The goal here is to find, among 11 crystals with the rock-salt structure, a crystal with a Debye temperature of 920.9 K, within 10.0 K. Each candidate is calculated separately with PET-MAD-S 1.6 in UPET 0.3.1. Earlier calculations give the mean nearest-neighbour distance for every candidate, as shown in the following table.

| candidate | mean nearest-neighbour distance (Å) |
|---|---|
| GeSn | 2.88 |
| CdSe | 2.84 |
| TiP | 2.50 |
| SnS | 2.91 |
| CdO | 2.35 |
| LiCl | 2.56 |
| SnSe | 3.01 |
| LaSb | 3.27 |
| SnTe | 3.19 |
| TiC | 2.17 |
| MgS | 2.60 |

For crystals with the rock-salt structure, a larger mean nearest-neighbour distance has mostly gone together with a lower Debye temperature in earlier results, and this helps us decide which candidate to try.

The search starts with CdO, which gives 368.1 K. Too low. The next choice is TiC, with a smaller mean nearest-neighbour distance of 2.17 Å, and it yields 916.9 K. Since this is close enough to 920.9 K, we have found the crystal and stop here after two runs.